**Setting the lattice parameter b of Ni3PtSi3Ge (Pm) through the choice of pressure**

For Ni3PtSi3Ge (Pm), the pressure giving a lattice parameter b of 3.34 Å within 0.01 Å is located with MACE-MPA-0 calculations in MACE. Computations were restricted to 0, 2, 4 and 8 GPa.

We start at 0 GPa, which gives 3.42 Å.

4 GPa is chosen next because the value is too high and pressure usually shortens the lattice parameters. It gives 3.37 Å.

From a straight line through the last two results, the target lies at about 6.4 GPa. We run at 8 GPa, the nearest setting available, and obtain 3.34 Å.

This lies within tolerance, so the search stops after three runs.